Calculations with vdW-DF-cx in SIESTA, one candidate at a time, are to find which of 10 crystals that contain cadmium has a minimum direct gap of 0.388 eV within 0.030 eV. The calculations start from structures relaxed earlier with PBE. The table gives the known mean atomic mass of each candidate.

<table>
<tr><th>candidate</th><th>structure</th><th>mean atomic mass (u)</th></tr>
<tr><td>BaCdSbF</td><td>P4/nmm</td><td>97.6</td></tr>
<tr><td>AlInCdO4</td><td>Imma</td><td>45.5</td></tr>
<tr><td>ZnCdSn2O6</td><td>R3</td><td>51.1</td></tr>
<tr><td>HfCd2PbO6</td><td>I4/m</td><td>70.7</td></tr>
<tr><td>ZrHfCd2O6</td><td>I4/m</td><td>59.1</td></tr>
<tr><td>HfCd2SnO6</td><td>I4/m</td><td>61.8</td></tr>
<tr><td>HfTiCd2O6</td><td>I4/m</td><td>54.7</td></tr>
<tr><td>MgZn4CdO6</td><td>Cm</td><td>41.2</td></tr>
<tr><td>Zn2CdHgS4</td><td>P3m1</td><td>71.5</td></tr>
<tr><td>ZnIn4CdO8</td><td>F-43m</td><td>54.6</td></tr>
</table>

Earlier results for crystals that contain cadmium show that those with a higher mean atomic mass mostly have a smaller minimum direct gap. The choice of candidate follows this rule.

The calculation for AlInCdO4, taken first, yields 1.347 eV. Since the result lies above the target, the next candidate should have a higher mean atomic mass. The choice is BaCdSbF (97.6 u), giving 0.369 eV. This is the crystal in question, and no further candidates need be examined.